### Setting the band gap of Al2B3P2N3 (Cm) by means of the pressure

To find the pressure that gives Al2B3P2N3 (Cm) a band gap of 0.52 eV within 0.02 eV, I ran a series of LDA calculations with VASP. The structures used here had previously been relaxed with r2SCAN. I could run the calculations only at the following settings: 0, 5, 10, 15 and 20 GPa.

The first run, at 20 GPa, gave 0.44 eV. Since the first result, taken at the outermost setting, was too low, only one direction was left to explore. The next run used 10 GPa and returned 0.60 eV. According to a linear estimate, the target lies at about 15.0 GPa. The run at 15 GPa, as close to this as the settings allow, gave 0.52 eV. The run at 15 GPa gave 0.52 eV, which meets the target of 0.52 eV.